# Worked exercise: setting the band gap of GaAs (wurtzite) through the shear strain between [11-20] and [1-100]

We wanted to find the shear strain between [11-20] and [1-100] at which the band gap of GaAs (wurtzite) came to 0.743 eV, within 0.010 eV, and answered this with rSCAN calculations in GPAW 26.7.0. Only 0, +2.25, +4.5 and +6.75 % were open to calculation, so the answer had to be chosen from among these values.

The search started with a run at 0 %, which gave 0.916 eV. With the first run at the end of the available range and its result too high, every remaining candidate lay on one side. We took +4.5 % next and obtained 0.742 eV. This was within the tolerance of the target, and the search ended after two runs. By interpolation, the setting for exactly 0.743 eV was about +4.47 %.